We searched for the strain along [0001] under uniaxial stress that brought the mean nearest-neighbour distance of Co5Pd3 (P-6m2) to 2.533 Å, within 0.001 Å, using PBE calculations performed with VASP. The grid of settings comprised -0.5, 0, +0.5 and +1 % only.

At 0 %, the initial calculation yielded 2.524 Å.

The run so far had given a value that was too low. The next setting, +0.5 %, was taken on the side indicated because stretching a crystal usually moves its atoms apart. It yielded 2.529 Å.

A straight line through the last two runs reached the target at about +0.90 %. The nearest available setting was +1 %, which gave 2.533 Å.

The value was within the tolerance, and the search was complete after three runs.